**Tuning the volume per atom of BiFeO3 (R3c) by biaxial strain in the (11-20) plane**

Goal: find the biaxial strain in the (11-20) plane at which the volume per atom of BiFeO3 (R3c) reaches 12.787 Å³, within 0.030 Å³. Calculated with SevenNet-l3i5 in SevenNet. We can compute at -2, -1, 0, +1 and +2 % and at no other settings.

Run 1, at −2 %, gives 12.589 Å³.

The result is too low. From physics, stretching a crystal usually gives it more volume. So the search goes to 0 %. It gives 12.938 Å³.

By a straight line through the last two points, the target lies at about −0.9 %. The run at −1 %, the closest setting available, gives 12.772 Å³.

This is within the tolerance of the target. The search ends.